# Longitudinal speed of sound of crystals of the Cu3Au type: screening for a target value

Target: longitudinal speed of sound of 2.5 km/s, within 0.1 km/s, among 10 crystals of the Cu3Au type. Method PET-OMAD-S, program UPET, one candidate per run. The table below lists the volume per atom for each candidate, as obtained in earlier calculations.

```
candidate	volume per atom (Å³)
Au3As	17.41
CdPt3	15.73
LiAl3	15.99
ZrRh3	14.84
Ag3As	17.01
LiLa3	30.82
TaRu3	14.28
Cu3As	12.62
NbRh3	14.20
LiPt3	13.98
```

In earlier results for crystals of the Cu3Au type, the longitudinal speed of sound is mostly lower where the volume per atom is larger. This was taken as a guide for the search among crystals of the Cu3Au type.

Cu3As is calculated first: 4.4 km/s.

The value exceeds the target. A larger volume per atom is chosen, that of Au3As (17.41 Å³), giving 2.9 km/s.

Since the result is too high, LiLa3 follows, its volume per atom being larger at 30.82 Å³. It gives 2.5 km/s.

With this result the search ends, since this crystal is the one being looked for.